Using MACE-MPA-0+D3(BJ) in MACE, we look for the pressure that brings the volume per atom of InBi3S6 (R3m) to 24.2 Å³, with a tolerance of 0.1 Å³. The available settings are limited to 0, 0.5, 1 and 1.5 GPa.

The first calculation is done at 0 GPa. It comes out at 24.9 Å³. Our current value is too high, and pressure lowers the volume per atom. The search therefore moves to 1 GPa, which gives 24.3 Å³. This is close enough to the target, and no further runs are needed.